## Which shear strain between [11-20] and [1-100] brings AlIn5As3P3 (P3m1) to the wanted band gap

Here is how I looked for the shear strain between [11-20] and [1-100] that brings the band gap of AlIn5As3P3 (P3m1) to 0.168 eV, within 0.009 eV. All runs used PBE+D3(BJ) in CP2K. For the geometries, I used structures relaxed with PBEsol. For the setting itself, the options are limited to 0, +1.8, +3.6 and +5.4 %.

I started at 0 %, which gave 0.353 eV. After the first result came back too high at an end of the range, the search could only go one way. +1.8 % was next in line and returned 0.296 eV.

A straight line through the last two runs reaches the target at about +5.8 %. The nearest setting available is +5.4 %, which gave 0.167 eV. Since that falls inside the tolerance, no further runs were needed. In total it took three runs.